Progress on adjusting biaxial strain in the (0001) plane to bring the Fermi velocity of MnSb (NiAs type) to a target value

Using PBE in SIESTA, we search for the biaxial strain in the (0001) plane that brings the Fermi velocity of MnSb (NiAs type) to 4.25 ×10⁵ m/s, accepting any result within 0.04 ×10⁵ m/s. Only the settings -2, -1, 0, +1 and +2 % are available for runs.

A first run at 0 % yields 4.70 ×10⁵ m/s. Too high, and with one run we do not know in which direction to change the setting. The second run, at +2 %, gives 5.05 ×10⁵ m/s. A linear estimate from the two most recent runs gives about -2.6 %. The nearest available setting is -2 %, which yields 4.25 ×10⁵ m/s. The value is within the tolerance, and we stopped the search at this point, after three runs in total.